Question: at which pressure does the minimum optical phonon frequency of NbNiSi (half-Heusler) come to 271.8 cm⁻¹, within 0.7 cm⁻¹? I answer it with LDA calculations in Quantum ESPRESSO 7.5. Only 0, 1.5, 3, 4.5 and 6 GPa can be computed, so I stay with those.

The first run, at 0 GPa, gives 267.9 cm⁻¹. I started at one end of the available settings and the value was too low. Every remaining setting lies on one side. With 1.5 GPa the value is 271.7 cm⁻¹. That is within the tolerance, so I stop here.